Here is the search for a minimum direct gap of 1.54 eV, within 0.20 eV, among 14 crystals of three elements. The minimum direct gap was calculated for one candidate at a time, with HSE06@PBE in GPAW 26.7.0. The structures had already been relaxed with PBEsol before any of these calculations.

The mean atomic mass of each candidate, which was already available, is shown in the table that follows.

\begin{tabular}{lrr}
\hline
candidate & structure & mean atomic mass (u) \\
\hline
YAlO3 & P6\_3/mmc & 33 \\
GaAlN2 & C2 & 31 \\
Tl2MoO6 & P-31m & 67 \\
HfSiO4 & Pmn2\_1 & 45 \\
AlGaO3 & R32 & 29 \\
NaAgCl2 & P-3m1 & 50 \\
Mg3TeC & Pm-3m & 43 \\
Rb2PtI6 & Fm-3m & 125 \\
Ca4PdSe6 & R-3c & 67 \\
LiAsO3 & R-3c & 26 \\
Ag2SiF6 & Fm-3m & 40 \\
Mg3CdF8 & Cmmm & 28 \\
AlInAs2 & Pmn2\_1 & 73 \\
Si4SnC5 & Imm2 & 29 \\
\hline
\end{tabular}

Among crystals of three elements, a higher mean atomic mass usually goes with a smaller minimum direct gap, at least in earlier results. That steered which candidates I picked. The first candidate was Tl2MoO6, with a minimum direct gap of 2.73 eV. That is too high, so the next candidate had a higher mean atomic mass: AlInAs2, at 73 u. It gave 1.35 eV. So this is the crystal in question, and the search ended after two runs.